# Biaxial strain in the (001) plane and the density of HfTi2IrSi4 (Pm)

At which biaxial strain in the (001) plane does the density of HfTi2IrSi4 (Pm) reach 8.05 g/cm³, within 0.02 g/cm³? Calculations with PBEsol in VASP 6.6.1 answer this. The calculations can be done at -3, -1.5, 0, +1.5 and +3 % only.

The search begins at -3 %, with a result of 8.29 g/cm³.

The current result is too high. Because stretching a crystal usually lowers its density, the search turned to 0 %, which gave 8.14 g/cm³.

A straight line through the last two runs reaches the target at about +1.8 %. The nearest available setting is +1.5 %. It gives 8.04 g/cm³.

This meets the target of 8.05 g/cm³ within the tolerance. The search ends after three runs.